## Tuning the volume per atom of Ti2Nb2CN3 (Cmmm) by strain along [001] under uniaxial stress

This section searches for the strain along [001] under uniaxial stress that brings the volume per atom of Ti2Nb2CN3 (Cmmm) to 10.49 Å³, within 0.01 Å³. All runs use PET-OMat-S in UPET. Only the settings -2.25, -1.5, -0.75 and 0 % are open to us for calculations.

We start at 0 % and obtain 10.55 Å³. The current value is too high, and stretching a crystal usually gives it more volume. The next setting is therefore -0.75 %. It returns 10.52 Å³. From a linear estimate based on the last two runs, we expect the target near -1.50 %. We run at -1.5 %, the closest available setting, and obtain 10.49 Å³. Since the value is within the tolerance, the search ends.